The question considered here is the share of B replaced by Al at which BP (zinc blende) attains a density of 2.34 g/cm³, with a tolerance of 0.03 g/cm³. Calculations with PBEsol, carried out in VASP, are used to answer it. Calculations are available only at 0, 25, 50, 75 and 100 %.

The search begins at 50 %, where the result is 2.64 g/cm³. The value is too high, and one run alone does not indicate the direction of change. A second run at 75 % is therefore made, giving 2.49 g/cm³.

The change was in the right direction, though insufficient. Continuing further, a run at 100 % gives 2.35 g/cm³. This satisfies the tolerance. The search therefore ends, having required three runs in total.